Search over pressure for a specified mean nearest-neighbour distance of Ga2SeS (R3m)

At what pressure does Ga2SeS (R3m) have a mean nearest-neighbour distance of 2.4057 Å, within 0.0020 Å? This is determined by calculation, using PBE+D3(BJ) in GPAW. For this study, calculations are possible at 0, 1.5, 3, 4.5 and 6 GPa and at no other setting.

Starting at 0 GPa, the value obtained is 2.4184 Å.

The value so far is too high. Since pressure usually brings the atoms closer together, the next setting is 1.5 GPa, on the side this indicates. It gives 2.4047 Å. The result is within tolerance of the target of 2.4057 Å, and the search closes here.